Candidates for a target band gap among crystals of space group P-4m2

Candidates: 8 crystals of space group P-4m2. The band gap of each is calculated in turn with HSE03 in the unnamed code until one reaches 1.3 eV within 0.1 eV. The crystal structures were relaxed beforehand with a different method, r2SCAN. Each candidate's mean atomic mass is available in advance, as listed:

```json
[
  {"candidate": "ZrTiCo2As2", "mean atomic mass (u)": 67.8},
  {"candidate": "Si3Ge4Sn", "mean atomic mass (u)": 61.7},
  {"candidate": "HfTiTe4", "mean atomic mass (u)": 122.8},
  {"candidate": "ZrTiCo2P2", "mean atomic mass (u)": 53.2},
  {"candidate": "HfTiS4", "mean atomic mass (u)": 59.1},
  {"candidate": "ZrTiCo2Bi2", "mean atomic mass (u)": 112.5},
  {"candidate": "HfTiO4", "mean atomic mass (u)": 48.4},
  {"candidate": "GeC3", "mean atomic mass (u)": 27.2}
]
```

Among crystals of space group P-4m2, mean atomic mass and band gap mostly move in opposite directions in earlier results: a higher mean atomic mass goes with a smaller band gap. The search uses this. The first candidate is Si3Ge4Sn, with a band gap of 0.6 eV. To raise the value, a crystal with a lower mean atomic mass is taken: HfTiO4, at 48.4 u. Its result is 3.7 eV. A straight line through the last two results places the target at a mean atomic mass of about 58.7 u. Of the remaining candidates, HfTiS4 is nearest, at 59.1 u, and gives 0.9 eV. Joining the last two results by a straight line gives a mean atomic mass of roughly 57.6 u for the target. The closest candidate left is ZrTiCo2P2, with 53.2 u. It gives 1.6 eV. The mean atomic mass window set by the results and the search rule, 53.2 u to 59.1 u, contains no untried candidate, so the search ends without a match. The closest result was for ZrTiCo2P2, which gave 1.6 eV.